At what biaxial strain in the (001) plane does the minimum direct gap of BP (zinc blende) come to 3.720 eV, within 0.030 eV? Calculations with GLLB-SC in GPAW answer this. For the geometry, we relied on structures that had already been relaxed with PBE. The available settings are limited to 0, +0.8, +1.6 and +2.4 %.

Starting at 0 %, the result is 4.087 eV. The value from the first run, made at one end of the range of settings, is too high. The remaining candidates all lie on one side of it. Taking +0.8 % next, we get 3.890 eV.

Drawing a straight line through the last two results, we expect the target near +1.49 %. We take the closest available setting, +1.6 %, and get 3.699 eV. The result falls within the tolerance, so the search is finished after three runs.